To find where the lattice parameter a of CdSiAs2 (I-42d) comes to 6.31 Å, within 0.02 Å, we vary the share of As replaced by Sb and calculate each setting with SevenNet-l3i5 in SevenNet. Only the settings 0, 25, 50, 75 and 100 % are available for calculation.

At 50 %, the calculation returns 6.18 Å. The value falls short, but a single point gives no direction. A second run at 0 % yields 5.99 Å. Drawing a straight line through the two latest points puts the target near 84 %. At 75 %, the nearest setting we can use, the value is 6.32 Å. The value falls inside the tolerance around the target, which ends the search after three runs.

Here are all the runs, in the order they were made.

\begin{tabular}{lr}
\hline
share replaced (\%) & a (Å) \\
\hline
50 & 6.18 \\
0 & 5.99 \\
75 & 6.32 \\
\hline
\end{tabular}